For SnBi2Se3 (Immm), the question is which share of Se replaced by S gives a density of 7.23 g/cm³, to within 0.03 g/cm³. It is answered with PBE calculations in CP2K. Only the following settings can be calculated: 0, 33.3, 66.7 and 100 %.

Starting at 0 % gives 7.43 g/cm³. The first run used a setting at one end of the available range, and its value was too high. Only settings on one side therefore remain, and the next is 66.7 %, which gives 6.98 g/cm³. A straight line through the last two runs reaches the target at about 30 %. The nearest available setting is 33.3 %, which gives 7.21 g/cm³. This is within the tolerance, so the search ends.